The task is to find, among 12 films that contain indium, one with an ionisation energy of 4.31 eV to within 0.02 eV. Candidates are calculated one by one with r2SCAN in VASP. All structures used here had first been relaxed with PBE.

The table below lists the band gap for each candidate, taken from earlier calculations.

```
candidate          crystal structure                   film  band gap (eV)
AlInSbAs(11-20)                  R3m                  8.8 Å            1.2
Al2InP3(100)                  Cmc2_1                 17.9 Å            2.0
AlIn2As3(11-20)                 P3m1                  8.5 Å            1.4
InAlN2(11-20)                   P3m1                  6.7 Å            1.4
InBi(110)                zinc blende                  9.7 Å            0.3
AlGa2In2P5(11-20)                R3m                  6.0 Å            0.9
In2AsP(11-20)                    R3m                  8.6 Å            1.3
CuInS2(110)                    I-42d                  5.9 Å            1.2
AlIn4As3P2(11-20)                R3m                  4.2 Å            2.1
In2SbP(110)                        –  9 Å, P at the surface            0.7
AlIn2AsP2(100)                  Imm2                  6.2 Å            0.9
In5As4P(100)                   I-4m2                  8.7 Å            1.1
```

For films that contain indium, earlier calculations indicate that the ionisation energy is mostly higher where the band gap is larger. The selection of candidates follows this trend.

1. The first candidate is CuInS2(110), with an ionisation energy of 5.35 eV.
2. The result exceeds the target. The next candidate is therefore InBi(110), whose band gap is smaller at 0.3 eV, and it yields 4.31 eV.

This crystal meets the target within the tolerance and is the one sought, found after two runs.